I searched 10 films with (11-20) faces that contain sulfur for an ionisation energy of 3.106 eV, with a tolerance of 0.100 eV, calculating one candidate at a time with r2SCAN in VASP 6.6.1.

The table below lists the band gap of every candidate, as known from earlier calculations.

```
candidate          crystal structure    film  band gap (eV)
CsCrS2(11-20)                   R-3m   5.5 Å           0.44
CdHgTeS(11-20)                   R3m   8.9 Å           1.43
CdS(11-20)                  wurtzite  10.3 Å           2.18
CsLiS(11-20)                P6_3/mmc   4.3 Å           2.56
Hg5Te2S3(11-20)                  R3m   4.4 Å           1.65
MgS(11-20)                  wurtzite   6.0 Å           3.84
MgCdSeS(11-20)                  P3m1  12.5 Å           2.38
Mg2Zn2SeS3(11-20)               P3m1   7.9 Å           3.17
CdZnS2(11-20)                   P3m1   5.9 Å           2.70
InCdSbS(11-20)                   R3m   8.8 Å           1.51
```

Among films with (11-20) faces that contain sulfur, a larger band gap has mostly gone with a higher ionisation energy in earlier results. I relied on that when picking candidates.

The first candidate is CsLiS(11-20), and its ionisation energy comes out as 3.582 eV. Since the value is too high, the next choice is CdS(11-20), whose band gap is smaller at 2.18 eV. The result is 6.311 eV. That result for CdS(11-20) goes against the trend, so the band gap alone doesn't decide it. I continued from this point. With the value too high, the next candidate is CdHgTeS(11-20), with a smaller band gap (1.43 eV). It yields 5.585 eV. With the value too high, the next candidate is CsCrS2(11-20), with a smaller band gap (0.44 eV). It yields 3.096 eV. This is the one, and the search ends here.